# The biaxial strain in the (010) plane at which TiWO5 (Amm2) reaches a target density

At which biaxial strain in the (010) plane does TiWO5 (Amm2) have a density of 5.40 g/cm³, within 0.01 g/cm³? We answer this question with PBE calculations in the unnamed code. We can only run the calculations at -1.2, 0, +1.2 and +2.4 %.

At +1.2 %, our first run yields 5.49 g/cm³. So far the result is too high. We know that stretching a crystal usually lowers its density. This points to +2.4 %, which yields 5.40 g/cm³. This meets the target of 5.40 g/cm³ within the tolerance, and the search finishes after two runs.